### Computational search for a given effective electron mass in crystals of three elements

Among 13 crystals of three elements, one with an effective electron mass of 0.571 mₑ, within 0.010 mₑ, is sought. The effective electron mass is calculated for one candidate at a time at the PBE+D3(BJ) level with Quantum ESPRESSO.

For each candidate, the minimum direct gap obtained in earlier calculations is summarised in the table below.

```
candidate  structure  minimum direct gap (eV)
ZnSiO3          C2/m                    3.088
Ba3CdF8        Pm-3m                    4.739
CaMgCl4         C2/m                    5.064
CaPb2I6         P3m1                    2.341
HgSiO3          C2/m                    0.677
In2SeS          C2/m                    0.770
Sn2I3Br         P3m1                    1.687
BiBrO         P4/nmm                    2.375
Pb2I3Br         P3m1                    2.213
MgSn3O4         Pmm2                    1.846
AlB7N8            Cm                    2.042
CdPbI4          P2/m                    2.510
Al6PN5         P-6m2                    1.462
```

Candidates are selected on the basis that, for crystals of three elements, earlier results mostly link a larger minimum direct gap with a larger effective electron mass.

1. The search begins with HgSiO3, for which an effective electron mass of 0.299 mₑ is calculated.
2. A larger minimum direct gap is sought next because the value is too low, and BiBrO, with a minimum direct gap of 2.375 eV, gives 0.398 mₑ.
3. Since this result is too low, a crystal with a larger minimum direct gap is selected next: ZnSiO3, with 3.088 eV, which gives 0.363 mₑ.
4. This result for ZnSiO3 runs counter to the rule of thumb, so the minimum direct gap cannot be the sole determining factor. The search continues with the remaining candidates. A larger minimum direct gap is sought next because the value is too low, and Ba3CdF8, with a minimum direct gap of 4.739 eV, gives 0.573 mₑ.

With this value, the target of 0.571 mₑ is reached, and this crystal was taken as the answer after four runs.